This section determines the biaxial strain in the (001) plane required for Ga2AsP (P-4m2) to reach a band gap of 0.93 eV within 0.02 eV. All runs were performed in Elk at the PBE level. The crystal structures used here had previously been relaxed with PBEsol. Calculations are available only at 0, +0.75, +1.5 and +2.25 %.

The first setting tested was 0 %, giving 1.12 eV. A value that was too high was obtained with the first run, which used an extreme setting. Settings on one side only are left to be tried. +1.5 % was run next and yielded 0.92 eV. This lies within the tolerance, and the search was completed. Interpolation between the runs indicates that exactly 0.93 eV would be reached at about +1.425 %.